The target was a volume per atom of 37.3 Å³, within 0.7 Å³. The candidates were 10 crystals with the rock-salt structure. I calculated one at a time, with SevenNet-l3i5 in SevenNet 0.13.0.

These are the known mean atomic masses of the candidates:

<table>
<tr><th>candidate</th><th>mean atomic mass (u)</th></tr>
<tr><td>LiI</td><td>66.9</td></tr>
<tr><td>LiCl</td><td>21.2</td></tr>
<tr><td>HfB</td><td>94.7</td></tr>
<tr><td>LiBr</td><td>43.4</td></tr>
<tr><td>BaSe</td><td>108.2</td></tr>
<tr><td>ScAs</td><td>59.9</td></tr>
<tr><td>LiF</td><td>13.0</td></tr>
<tr><td>CrTe</td><td>89.8</td></tr>
<tr><td>FeO</td><td>35.9</td></tr>
<tr><td>CuTe</td><td>95.6</td></tr>
</table>

Earlier results help here. For crystals with the rock-salt structure, those with a higher mean atomic mass mostly show a larger volume per atom. So the mean atomic mass guides the search. LiBr came first, with a result of 21.0 Å³. Too low. Next was BaSe, with a higher mean atomic mass of 108.2 u. The result was 37.4 Å³. That matches 37.3 Å³ within the tolerance. This is the one. It took two runs.